I looked for the share of Zr replaced by Nb at which ZrC (rock salt) has a Grüneisen parameter of 2.388, within 0.060. The runs used PET-OMAD-S in UPET 0.3.1. The calculations can only be done at 0, 25, 50, 75 and 100 %, so those are the values to pick from.

At 75 %, the result was 1.878. That is too low. One run doesn't tell which way to go, so I ran a second one at 25 %. It gave 1.833.

That went the wrong way. So I tried 100 %, on the other side. It gave 2.417. This lies within the tolerance of the target. The search took three runs.